Finding a crystal with a set ionisation energy among films that contain phosphorus

Among 11 films that contain phosphorus, one with an ionisation energy of 5.06 eV is sought. The tolerance is 0.06 eV. Candidates are calculated one after another with PBEsol in the unnamed plane-wave code. The table shows the band gap for each candidate. These values were obtained in earlier calculations.

| candidate | crystal structure | film | band gap (eV) |
|---|---|---|---|
| AlGaInP3(110) | C222_1 | 10.6 Å | 0.7 |
| AlGa4As3P2(100) | I-4m2 | 7.9 Å | 1.0 |
| Ga2InAsP2(010) | Imm2 | 12.0 Å | 0.6 |
| Al2Ga3SbP4(11-20) | R3m | 7.9 Å | 0.9 |
| LaZnPO(100) | P4/nmm | 6.0 Å | 0.6 |
| InP(110) | zinc blende | 10.4 Å | 1.0 |
| Al5As2P3(010) | Imm2 | 9.8 Å | 0.9 |
| AlGa3PN3(010) | Cm | 5.0 Å | 1.3 |
| Ga2AsP(110) | I-42d | 5.9 Å | 0.2 |
| Al3In3SbAs3P2(10-10) | P31m | 18.6 Å | 1.0 |
| Cs4CdAsP(11-20) | R3m | 15.5 Å | 0.5 |

For films that contain phosphorus, earlier results link band gap and ionisation energy. A higher value of one mostly comes with a higher value of the other. The choice of candidates follows this.

The first run is for AlGa3PN3(010). It gives 5.41 eV. This result is too high. A crystal with a smaller band gap is therefore next. This is AlGa4As3P2(100), with a band gap of 1.0 eV. It gives 5.18 eV. The value is above the target. The next candidate should have a smaller band gap. Al2Ga3SbP4(11-20) has 0.9 eV, and it gives 5.15 eV. This is above the target. The next crystal is AlGaInP3(110), whose band gap of 0.7 eV is smaller. It gives 5.08 eV. The target of 5.06 eV is reached within the tolerance. This crystal is the answer, found after four runs.